### Strain along [11-20] under uniaxial stress as a route to a target volume per atom in Cu2AsBr (P3m1)

This search looks for the strain along [11-20] under uniaxial stress at which the volume per atom of Cu2AsBr (P3m1) equals 19.77 Å³, to within 0.01 Å³. All runs are done with PBEsol in GPAW 26.7.0. Only -3, -1.5, 0, +1.5 and +3 % are possible as settings for the runs.

The first setting is 0 %, and it gives 19.83 Å³. The current result is too high, and stretching a crystal usually gives it more volume. The search therefore continues with −1.5 %, which gives 19.77 Å³. That meets the target within the tolerance, so the search finishes with two runs.